**Share of P replaced by As needed for a chosen volume per atom in NaPH6 (R-3m)**

Target: a volume per atom of 8.996 Å³ for NaPH6 (R-3m), within 0.040 Å³. Setting: share of P replaced by As. Method: PET-OMat-S in UPET 0.3.1. Runs can be done only at 0, 33.3, 66.7 and 100 %, and at no other settings.

Run one is at 66.7 % and comes out at 9.505 Å³. This is too high, and the right direction is not yet known. At 0 %, the second run gives 8.991 Å³.

This is close enough to 8.996 Å³, and the search ends. For exactly 8.996 Å³, interpolating between the runs gives a setting of about 0.6 %.